**Finding the biaxial strain in the (0001) plane at which Al3In4As4P3 (R3m) reaches a target density**

Calculations at the PBEsol level in VASP were used to locate the biaxial strain in the (0001) plane at which Al3In4As4P3 (R3m) attains a density of 4.42 g/cm³, to within 0.01 g/cm³. Runs can be carried out only at -1, -0.5, 0, +0.5 and +1 %, with no intermediate settings.

A first calculation at +0.5 % gives a value of 4.45 g/cm³. It is known that stretching a crystal usually lowers its density. As the value reached so far is too high, the search moves to the side this points to, where +1 % gives 4.42 g/cm³. This value is within the tolerance, so the search ends after two runs.